The question for this part of the work was at what share of S replaced by Se the lattice parameter a of Rb4MoS4 (P-43m) comes to 7.020 Å, within 0.010 Å. We answered it with PET-OMat-S calculations in UPET 0.3.1. The set of settings we were able to run comprises 0, 25, 50, 75 and 100 % and nothing else.

The first run, at 75 %, gave 6.959 Å.

Since the value was below the target and one run alone gave no indication of direction, we tried 50 % next and obtained 6.895 Å.

Following a straight line through the previous two results, we expected to meet the target at about 99 %. The closest available setting, 100 %, gave 7.014 Å.

This lies within the tolerance, so the search ended here after three runs.